Calculations with r2SCAN in VASP were used to establish the biaxial strain in the (110) plane at which RbHf2GaO6 (P4/mmm) attained a band gap of 2.10 eV, with a tolerance of 0.01 eV. The grid of settings comprised 0, +1.5, +3 and +4.5 % only.

The search began at +3 %, where the value was 1.99 eV. The value was too low. To establish which way to proceed, a second run was carried out at +4.5 %, with the result 1.90 eV. According to a linear estimate based on the last two runs, the target lay at about +1.2 %. The next run was therefore made at +1.5 %, giving 2.09 eV. With this result inside the tolerance, the search ended.